The question is which biaxial strain in the (010) plane brings the minimum direct gap of MgZnO2 (Pm) to 3.573 eV, with a tolerance of 0.006 eV. It is answered with HSE06@PBE calculations in GPAW. Geometries come from a prior relaxation with PBEsol. Only the following settings can be computed: -1, 0, +1 and +2 %.

The initial run is at 0 %. It gives 3.560 eV. Since the result is too low and the direction of change is unknown from one point, a run at +2 % is added. It yields 3.385 eV.

The previous step went in the wrong direction, so -1 % is tried instead, with the result 3.574 eV. The result lies close enough to the target of 3.573 eV, so no further run is needed.

The table below lists all runs described above in the order they were performed.

| strain (%) | minimum direct gap (eV) |
|---|---|
| 0 | 3.560 |
| 2 | 3.385 |
| -1 | 3.574 |